Worked example: the strain along [100] under uniaxial stress at which AlGaIn4N6 (Cm) reaches a given minimum direct gap

At what strain along [100] under uniaxial stress does the minimum direct gap of AlGaIn4N6 (Cm) reach 0.90 eV, to within 0.01 eV? We answer this with calculations using r2SCAN+D3(BJ) in VASP 6.6.1. It should be borne in mind that the atomic positions and cell shapes come from a prior relaxation with r2SCAN. It should be borne in mind that the computations are limited to -3.6, -2.4, -1.2 and 0 %.

The first run, at -1.2 %, gives 0.97 eV.

This is too high, and a single run cannot tell us which way to go, so a second run is made at -2.4 %. It gives 0.94 eV.

A linear estimate from the last two runs puts the target at roughly -4.0 %. The nearest setting we can use is -3.6 %, and there the result is 0.90 eV.

That result is close enough to the target of 0.90 eV, and the search ends after three runs.